### Screening of crystals of space group C2/m by effective hole mass

Search over 12 crystals of space group C2/m. Target effective hole mass: 1.90 mₑ within 0.06 mₑ. Each candidate is a separate LDA calculation in VASP. Table of minimum direct gaps, one per candidate, from earlier calculations:

```
candidate   minimum direct gap (eV)
Sc3AlIn2N6                      0.8
Y6InBN8                         0.9
ZrHf3O8                         3.7
Zr2SiGeO8                       1.3
ScAlO3                          4.0
ScAlN2                          1.6
ScGaInN3                        1.8
YSc3In2N6                       0.6
HfSiGe2O8                       2.5
La2AlGaS6                       0.6
Lu2AlGaO6                       4.0
Sc3Ga2N5                        1.4
```

Earlier results for crystals of space group C2/m show a trend. Those with a larger minimum direct gap mostly have a larger effective hole mass. This guides the choice of the next candidate. Candidate 1 is Sc3AlIn2N6. The calculated effective hole mass is 0.32 mₑ. The result is below the target. ZrHf3O8 has a larger minimum direct gap (3.7 eV) and is tried next. It gives 1.88 mₑ. This is the crystal the search was for. The search ends.